Which of 14 crystals of two elements reaches a Young's modulus of 305.60 GPa, within 10.00 GPa? We compute candidates one by one using SevenNet-0 in SevenNet.

Earlier calculations give the mean nearest-neighbour distance for each candidate, listed in the table below.

| candidate | mean nearest-neighbour distance (Å) |
|---|---|
| GeSn (wurtzite) | 2.69 |
| ZrN (rock salt) | 2.31 |
| Tl2O3 (R-3c) | 2.25 |
| CoSi (P2_13) | 2.31 |
| Fe5Ni (Cmmm) | 2.45 |
| Si3Sn (R3m) | 2.41 |
| Hf2Co (I4/mcm) | 2.70 |
| WB3 (R-3m) | 1.88 |
| PtSi (Pnma) | 2.44 |
| Al2Co (P-3m1) | 2.44 |
| Ge3Sn5 (P-43m) | 2.73 |
| NaBi2 (cubic Laves) | 3.52 |
| Fe3Ni2 (C2/m) | 2.40 |
| PbS (rock salt) | 3.01 |

Earlier results for crystals of two elements show that those with a larger mean nearest-neighbour distance mostly have a lower Young's modulus. This guides the choice of candidates.

GeSn goes first, with a Young's modulus of 32.71 GPa. Too low. We pick WB3 with a smaller mean nearest-neighbour distance of 1.88 Å and obtain 309.31 GPa. This crystal fits 305.60 GPa, so the search closes after two runs.